## Reaching a set longitudinal speed of sound in Mg3CdTe3Se (Pmm2) by varying the share of Te replaced by S

The question is which share of Te replaced by S gives Mg3CdTe3Se (Pmm2) a longitudinal speed of sound of 3.65 km/s, to within 0.07 km/s. I answered it with PBEsol calculations in VASP 6.6.1. Runs are only available at 0, 33.3, 66.7 and 100 %.

First run at 66.7 %, result 4.42 km/s. That is too high, and one run doesn't tell which way to go, so I tried 0 %: 3.67 km/s. That is close enough, so the search stops after two runs.